In this exercise I search 11 crystals that contain iodine for a mean nearest-neighbour distance of 2.48 Å, within 0.02 Å, calculating one candidate at a time with PBE+D3(BJ) in VASP.

The following table gives the known mean atomic mass of every candidate.

```
candidate  structure  mean atomic mass (u)
YI3            P-31m                 117.4
ZrHfP2I2          Pm                  97.6
ZrI4            C2/c                 119.8
MgZnIN           R3m                  57.6
Cu2ICl          P4mm                  72.4
CuAgI2        P2_1/m                 106.3
SnBi2P2I2        R3m                 121.8
Ti2I3Br3          Pm                  89.5
Zn2SbI          P3m1                  94.9
LaYGeI2         P2/m                 110.8
CdI2             R3m                 122.1
```

I choose the candidates using a trend from earlier results: among crystals that contain iodine, the mean nearest-neighbour distance is mostly larger where the mean atomic mass is higher.

I start with Zn2SbI. The calculation gives 2.63 Å. This is too high, so I take a crystal with a lower mean atomic mass next: Cu2ICl, whose mean atomic mass is 72.4 u. It gives 2.47 Å. It matches the target of 2.48 Å within the tolerance, so this is the crystal I was looking for.